The goal here is to find, among 11 crystals of space group P2/m that contain fluorine, a crystal with a formation energy of −0.767 eV/atom, within 0.080 eV/atom. Each candidate is calculated separately with PBEsol in Quantum ESPRESSO 7.5.

The table below collects the volume per atom of the candidates, taken from earlier calculations.

| candidate | volume per atom (Å³) |
|---|---|
| La4H2N3F | 16.73 |
| Mn3NiF8 | 12.28 |
| NaLi2F3 | 9.71 |
| BaSrCa2F8 | 15.48 |
| Mn3CuF8 | 12.29 |
| AlSbP2F2 | 18.71 |
| Mn3FeF8 | 12.57 |
| La4N3F3 | 17.03 |
| VCuI2F | 22.35 |
| NbCuBr2F | 19.73 |
| CsRbBi2F8 | 18.86 |

We can narrow the search with a trend seen in earlier results for crystals of space group P2/m that contain fluorine: those with a larger volume per atom mostly also have a higher formation energy.

The first candidate is CsRbBi2F8, with a formation energy of −2.603 eV/atom.

Since the result is below the target, we look for a larger volume per atom. VCuI2F, at 22.35 Å³, gives −0.768 eV/atom.

With a result this close to −0.767 eV/atom, this crystal is the answer, found after two runs.